To find the biaxial strain in the (0001) plane at which AlGaIn2O6 (P-6m2) has a minimum direct gap of 2.13 eV (within 0.01 eV), I ran a series of PBE calculations in CP2K 2026.2. Structural relaxation was carried out separately, with PBEsol, prior to these calculations. Please keep in mind that only -0.5, 0, +0.5 and +1 % can be computed. Intermediate settings are not accessible.

At 0 %, the calculation gives 2.17 eV.

The value is above the target. Since one point does not indicate the direction, I tried +1 % next, which gave 2.10 eV.

A straight line through the last two runs reaches the target at about +0.57 %. The nearest available setting is +0.5 %, which gave 2.13 eV.

The result is within the tolerance, which ends the search after three runs.

The table that follows lists each of the runs described above, in the order in which they were carried out.

| strain (%) | minimum direct gap (eV) |
|---|---|
| 0 | 2.17 |
| 1 | 2.10 |
| 0.5 | 2.13 |